**A search of crystals that contain titanium for a given elastic constant C11**

The target is an elastic constant C11 of 461.65 GPa, within 20.00 GPa. The candidates are 15 crystals that contain titanium. They are calculated one after the other with MACE-MPA-0 in MACE. Below are the candidates with their volume per atom, taken from earlier calculations.

```
candidate  structure  volume per atom (Å³)
TiCO4          F-43m                 16.47
Ti4NbN5       I4/mmm                  9.85
Ti5AlRuC3        R3m                 12.68
Ce2TiO6        P-3m1                 12.21
TiTaNb2C4     P4/mmm                 11.05
Zr2TiVN4        P4mm                 10.97
PrTiSO2       P4/mmm                 15.11
TiTaCo6       P4/mmm                 11.93
TiNbAsC       P4/mmm                 14.08
KTiPI            R3m                 27.51
LaYTi2O6       P-3m1                 13.55
TiCo6W        P4/mmm                 11.72
TiMo3C4        P-6m2                 10.44
Ti2MnPbO6     P4/mmm                 12.16
Ti3NbC4         R-3m                 10.48
```

We rely on a trend seen in crystals that contain titanium. There, the elastic constant C11 is mostly lower when the volume per atom is larger. The trend applies only to crystals that contain titanium.

1. The search begins with Zr2TiVN4. The result is 396.19 GPa.
2. Since the result is too low, the next choice is Ti4NbN5, with a smaller volume per atom of 9.85 Å³. The calculation gives 451.92 GPa.

Its result meets the target of 461.65 GPa. This crystal is the answer.